### Which of the sheets that contain aluminium has the wanted electron affinity

Among 14 sheets that contain aluminium, we look for one with an electron affinity of 2.51 eV, within 0.07 eV. The electron affinity is calculated for one candidate at a time with HSE06@PBE in GPAW. Before these calculations, each structure was relaxed with another method, PBEsol.

For each of the candidates, the band gap is known from previous calculations:

```
candidate  band gap (eV)
AlHS2               2.90
Al3P2N              2.71
AlP                 3.21
AlHSO               4.59
ZnAl2S4             2.63
Al3BN4              4.15
AlN                 4.08
AlBN2               4.60
CaAl2S4             2.86
MgAl2S4             3.18
AlIn2Se3            2.75
Al2PBr              1.02
ZnAl2O4             3.71
AlBP2               2.30
```

Among sheets that contain aluminium, a larger band gap has mostly gone together with a smaller electron affinity in earlier results, and the search makes use of this.

The calculation for AlBP2, the first candidate, gives 3.34 eV. The result is above the target. Turning to a crystal with a larger band gap, we pick AlP (3.21 eV) and get 2.64 eV. The last result lies above the target, which calls for a larger band gap. The candidate ZnAl2O4, at 3.71 eV, yields 2.51 eV. The value now falls within the accepted range around the target, so this is the crystal the search was after.